The band gap of crystals that contain lanthanum: locating a target value

Calculations with HSEsol in VASP 6.6.1 are used to search 9 crystals that contain lanthanum for one with a band gap of 5.4 eV, within 0.1 eV. Only one candidate is calculated at a time. All structures used here had been relaxed beforehand, with PBE.

Values of mean atomic mass, already available for all candidates, are listed here.

| candidate | structure | mean atomic mass (u) |
|---|---|---|
| LaAlO3 | R-3c | 43 |
| La2AlGaO6 | R-3 | 47 |
| La2WO6 | R-3 | 62 |
| LaH3O3 | P6_3/m | 27 |
| LaAlO3 | cubic perovskite | 43 |
| LaAl2BiO6 | P4/nbm | 50 |
| LaCuNCl | R3m | 63 |
| KLaTaBiO6 | P4mm | 66 |
| LaIO | P4/nmm | 94 |

Earlier results for crystals that contain lanthanum show that those with a higher mean atomic mass mostly have a smaller band gap. This is used to guide the choice of the next candidate. A first calculation is made for La2WO6, giving 4.3 eV. The value lies below the target. A candidate with a lower mean atomic mass is therefore needed, and LaAlO3 (R-3c), with 43 u, is calculated, giving 5.5 eV. Since the target of 5.4 eV is met within the tolerance, this crystal is taken as the answer.